**Step by step: choosing the biaxial strain in the (001) plane for a wanted density in TiTaVSi6 (P2)**

In this example, the question is at which biaxial strain in the (001) plane the density of TiTaVSi6 (P2) reaches 6.252 g/cm³, within 0.010 g/cm³. To answer it, we run calculations with r2SCAN in VASP. In this tutorial, the only settings we can run are -3, -2, -1 and 0 %.

To begin, a run at -3 % yields 6.346 g/cm³. So far the value is too high. Since stretching a crystal usually lowers its density, the next setting should lie on the side this points to, so we try -1 %. It gives 6.149 g/cm³. A straight line through the last two runs reaches the target at about -2.0 %. The nearest available setting is -2 %, which gives 6.248 g/cm³. Here the result matches the target of 6.252 g/cm³ within the tolerance, and the search ends.